## Finding the biaxial strain in the (001) plane at which SnGeSiC (Cm) reaches a target strain normal to the plane

In this section I look for the biaxial strain in the (001) plane that brings the strain normal to the plane of SnGeSiC (Cm) to -1.85 %, within 0.20 %, with calculations done in VASP at the PBE level. Only the settings -3, -1.5, +1.5 and +3 % were available for the runs.

At -3 %, the first calculation gives 2.28 %. It is known that a crystal that is stretched in a plane usually gets thinner across it. As the current value was too high, this pointed towards -1.5 %, and that run returned 1.05 %. A straight line through the last two runs reaches the target at about +2.0 %, so the next run was made at the nearest available setting, +1.5 %, which gives -1.00 %. A linear estimate from the last two runs puts the target near +2.7 %, so I chose the nearest available setting, +3 %, where the result is -1.96 %. That is within the tolerance, so this run concluded the search.